## Which of the crystals of three elements has the desired band gap

Which of 11 crystals of three elements has a band gap of 2.21 eV, within 0.09 eV? To answer this, AM05 calculations are run in SIESTA on one candidate after another.

Earlier calculations give the mean nearest-neighbour distance for each candidate, as shown in the following table.

| candidate | mean nearest-neighbour distance (Å) |
|---|---|
| CdSiO3 (R32) | 1.90 |
| LiBiF6 (R-3) | 2.04 |
| Hf2CN (P4/mmm) | 2.28 |
| ScTlSe2 (R-3m) | 2.85 |
| NbAlRu2 (Heusler) | 2.65 |
| Ga2CdO4 (I-4) | 1.91 |
| LuPO4 (I4_1/amd) | 1.67 |
| HfInCu2 (Heusler) | 2.73 |
| MgCuSb (half-Heusler) | 2.69 |
| LiGa2Pt (Heusler) | 2.64 |
| MgPbS2 (P3m1) | 2.58 |

For crystals of three elements, it is known from earlier results that the mean nearest-neighbour distance and the band gap mostly move in opposite directions: those with a larger mean nearest-neighbour distance tend to have a smaller band gap. This served as a guide in choosing.

The first calculation is made for NbAlRu2 and gives 0.00 eV. The value falls short of the target, and the search therefore moves to a smaller mean nearest-neighbour distance. For LiBiF6, with a mean nearest-neighbour distance of 2.04 Å, the result is 2.18 eV. This crystal is therefore the one that was sought, found after two runs.